This section searches 12 crystals that contain sodium for a crystal with a band gap of 5.83 eV, allowing a deviation of 0.20 eV. Calculations with r2SCAN in GPAW are carried out for one candidate after another. The following table summarizes the formation energy of the candidates, as obtained in earlier calculations.

```
candidate  structure  formation energy (eV/atom)
Na6B2Se5S         P1                      -0.994
NaAgAs      P6_3/mmc                      -0.198
NaAuAs      P6_3/mmc                      -0.347
Na2PdI6       I4/mmm                      -0.792
NaGaF4          Cmcm                      -2.935
NaAgO         P4/mmm                      -0.803
CsNaCl2         R-3m                      -2.109
NaLi2Bi      Heusler                      -0.604
Na2PdH4       I4/mmm                      -0.321
Na3YBr6        Fm-3m                      -1.908
K3NaCrCl6       R-3m                      -1.928
NaCrSe2         R-3m                      -1.107
```

Among crystals that contain sodium, a higher formation energy has mostly gone with a smaller band gap in earlier results, and the search makes use of this. The first candidate is Na6B2Se5S, whose band gap comes out as 2.51 eV. This is too low, so the next candidate should have a lower formation energy: CsNaCl2, with -2.109 eV/atom. It gives 5.29 eV. The result lies below the target, so the search turns to NaGaF4, whose formation energy of -2.935 eV/atom is lower. Its calculated value is 5.83 eV. This crystal meets the target of 5.83 eV within the tolerance, and the search ends after three runs.